### Search over biaxial strain in the (0001) plane for a target mean nearest-neighbour distance of HgGeS (P3m1)

Runs with r2SCAN+rVV10 in the unnamed plane-wave code were carried out on HgGeS (P3m1) to find the biaxial strain in the (0001) plane that gives a mean nearest-neighbour distance of 2.727 Å, within 0.003 Å. For this question, results can be obtained at -2.4, -1.2, 0, +1.2 and +2.4 % only.

A first run was made at 0 %, giving 2.747 Å. The result so far is too high. Given that stretching a crystal usually moves its atoms apart, the appropriate next setting is −2.4 %, and the value obtained with it is 2.704 Å. The linear estimate based on the last two runs is about −1.1 %. Since −1.2 % is the nearest available setting, it was chosen, giving 2.726 Å. The search was completed after three runs: −1.2 % gives 2.726 Å, which meets the target.